The aim was to find which of 14 films with (100) faces had a surface energy of 0.69 J/m², within 0.10 J/m². The surface energy was calculated for one candidate at a time with PET-MAD-S 1.6+D3(BJ) in UPET. The mean nearest-neighbour distance of each candidate was known from earlier calculations and is listed below.

| candidate | crystal structure | film | mean nearest-neighbour distance (Å) |
|---|---|---|---|
| Mg2SiSnN4(100) | I-4 | 7.1 Å | 1.85 |
| Zn4CdSe4S(100) | Imm2 | 8.0 Å | 2.37 |
| CdHgS2(100) | Pmn2_1 | 4.2 Å | 2.45 |
| ZnCd2S3(100) | I-4m2 | 8.1 Å | 2.38 |
| GeSnO4(100) | Cmmm | 12.9 Å | 1.90 |
| GeO2(100) | rutile | 17.7 Å | 1.86 |
| Cd3Hg2SeS4(100) | I-4m2 | 8.3 Å | 2.49 |
| HfO2(100) | P4_2/nmc | 3.6 Å | 1.99 |
| GaB2As3(100) | Imm2 | 3.6 Å | 2.06 |
| CaLi2SiO4(100) | I-42m | 12.6 Å | 1.79 |
| Sc5AlN6(100) | C2/m | 6.7 Å | 2.14 |
| Sc2InN3(100) | P2_1/m | 16.6 Å | 2.18 |
| Y2Sc2InN5(100) | C2/m | 4.8 Å | 2.06 |
| In5SbAs4(100) | I-4m2 | 6.6 Å | 2.65 |

For films with (100) faces, earlier results indicated that the surface energy was mostly lower when the mean nearest-neighbour distance was larger. Candidates were picked on that basis.

1. First, GeSnO4(100) was calculated. Its surface energy came out as 1.49 J/m².
2. Since the value exceeded the target, GaB2As3(100) was chosen for its larger mean nearest-neighbour distance of 2.06 Å. Its result was 0.93 J/m².
3. A linear estimate from the last two results placed the target near a mean nearest-neighbour distance of 2.13 Å. The closest candidate left was Sc5AlN6(100), at 2.14 Å, which gave 1.67 J/m².
4. For Sc5AlN6(100), the value went the wrong way despite the rule of thumb. The mean nearest-neighbour distance alone did not decide the outcome, and the search went on. Since the value exceeded the target, ZnCd2S3(100) was chosen for its larger mean nearest-neighbour distance of 2.38 Å. Its result was 0.60 J/m².

This was the crystal sought, and the search for 0.69 J/m² ended after four runs.